Out of 16 crystals that contain cobalt, I looked for one with a density of 4.4 g/cm³, within 0.3 g/cm³. Each candidate was calculated in turn using MACE-MPA-0 in MACE 0.3.16. The mean atomic mass was already available for all the candidates and is listed below.

| candidate | mean atomic mass (u) |
|---|---|
| TiCo2Ir (P4/mmm) | 89.5 |
| Al8CoCu3 (C222) | 38.8 |
| Ti2Al3Co (P4mm) | 39.3 |
| Co2RhMo (P4/mmm) | 79.2 |
| NbCo6W (P-6m2) | 78.8 |
| Al2CoNi (Pmn2_1) | 42.9 |
| CaMgAl8Co2 (Cmmm) | 33.2 |
| NbCo3 (Cu3Au type) | 67.4 |
| In4Co7Au (P2/m) | 89.1 |
| FeCoPt2 (I-4m2) | 126.2 |
| CoCu3Sb2 (P4mm) | 82.2 |
| InCo2 (C2/m) | 77.6 |
| MnCoNi (P3m1) | 57.5 |
| CoP (Pnma) | 45.0 |
| MnCo3 (P-6m2) | 57.9 |
| Mn3CoTe4 (C2/m) | 91.8 |

In earlier results for crystals that contain cobalt, the mean atomic mass and the density mostly rise together, with a higher mean atomic mass going with a higher density, and this guided the choice.

The search started with CaMgAl8Co2, giving a density of 3.1 g/cm³.

The value is below the target, so the next candidate has a higher mean atomic mass. This is Al2CoNi (42.9 u), which gives 5.9 g/cm³.

The last two results give a linear estimate of about 37.7 u for the mean atomic mass. Among those left, Al8CoCu3 comes nearest at 38.8 u, and its result is 4.4 g/cm³.

This is close enough to 4.4 g/cm³ to meet the tolerance, so this crystal is the one that was wanted.